Setting the minimum direct gap of Li2TaNbO6 (R3) by biaxial strain in the (0001) plane

For Li2TaNbO6 (R3), the biaxial strain in the (0001) plane is varied until the minimum direct gap lies within 0.01 eV of 3.51 eV. The minimum direct gap at each setting is calculated with PBE in CP2K 2026.2. Runs are available only at -2.4, -1.2, 0, +1.2 and +2.4 %.

At −2.4 %, the starting point, the result is 3.64 eV. The starting run, at the edge of the range, returned a value above the target. This leaves settings on a single side. The run with −1.2 % follows and yields 3.61 eV. From the last two runs, a straight line places the target at roughly +2.8 %, so the nearest available setting, +2.4 %, is run next and gives 3.51 eV. This is within the tolerance, and the search ends.